# Worked problem: a target longitudinal speed of sound among crystals of space group R3

Problem: which of 10 crystals of space group R3 has a longitudinal speed of sound of 5.380 km/s, within 0.070 km/s? The longitudinal speed of sound is calculated with SevenNet-l3i5 in SevenNet, one candidate at a time.

The volume per atom of each candidate is known from earlier calculations:

```
candidate   volume per atom (Å³)
ScIn3O6                   12.937
ScRuBi2O6                 13.361
Ru8Si7Ge                  13.533
Nb3AlPtW3                 16.711
TiFe2BiO6                 12.194
MgZnGe2O6                 10.224
LuScAlBiO6                12.393
Sc2GaInSe6                25.147
La2LuScO6                 16.347
HfTiCd2O6                 12.342
```

Since earlier results for crystals of space group R3 mostly pair a larger volume per atom with a lower longitudinal speed of sound, this trend directs the search.

Candidate one, Sc2GaInSe6, has a longitudinal speed of sound of 3.257 km/s. Too low. Next is La2LuScO6, chosen for its smaller volume per atom of 16.347 Å³, and it gives 5.348 km/s. Match found. The search is complete after two runs.